Finding the share of As replaced by P at which AlAs (zinc blende) reaches a target mean nearest-neighbour distance

Calculations with PET-OMAD-S+D3(BJ) in UPET 0.3.1 are used to find the share of As replaced by P at which the mean nearest-neighbour distance of AlAs (zinc blende) equals 2.3555 Å within 0.0030 Å. The choice is limited to 0, 25, 50, 75 and 100 %, since calculations are possible at these settings and at no others.

The first run, at 25 %, gives 2.3923 Å.

That lies above the target. To find the direction, a second run is made at 50 %, and it gives 2.3780 Å.

Drawing a straight line through the last two results puts the target near 89 %. The run at 100 %, the nearest setting, gives 2.3493 Å.

Since the target falls between the results at 50 % and 100 %, the next run is at 75 %, between them. It gives 2.3635 Å.

No available setting meets the tolerance. The target of 2.3555 Å falls between the results of the adjacent settings 75 % and 100 %, with 100 % the closer at 2.3493 Å. By linear interpolation the target would be reached at about 89 %.